# Candidates from crystals that contain phosphorus for a required density

Aim: among 10 crystals that contain phosphorus, find one with a density of 3.75 g/cm³ (tolerance 0.20 g/cm³). Each candidate is calculated in turn with MACE-MPA-0, using MACE. Known mean atomic mass for all candidates:

| candidate | mean atomic mass (u) |
|---|---|
| In4As3P (Pmm2) | 89 |
| CaZrP2 (R-3m) | 48 |
| GaBP2 (P3m1) | 36 |
| AlIn3P4 (P3m1) | 62 |
| WP (Pnma) | 107 |
| Al4As2PN (Pmm2) | 38 |
| SnPS3 (P2_1/c) | 49 |
| Al2In2BiSbP2 (Pm) | 85 |
| Ni6Ge2P (P-62m) | 59 |
| AlB2AsP2 (P3m1) | 31 |

In earlier results for crystals that contain phosphorus, a higher density was mostly found together with a higher mean atomic mass. This steers the choice. The first crystal calculated is AlIn3P4, giving 4.10 g/cm³. Too high, so next a crystal with a lower mean atomic mass: Ni6Ge2P (mean atomic mass 59 u), which gives 8.26 g/cm³. This went the wrong way. Ni6Ge2P does not follow the rule, so there is more to it than the mean atomic mass. Search continues. Result above target. Next candidate AlB2AsP2, whose mean atomic mass of 31 u is lower. It gives 3.39 g/cm³. The last two results, joined by a straight line, meet the target at a mean atomic mass of about 33 u. Of the remaining crystals, GaBP2 (36 u) is closest. It gives 3.76 g/cm³. This is the crystal sought (target 3.75 g/cm³). Search stopped after four runs.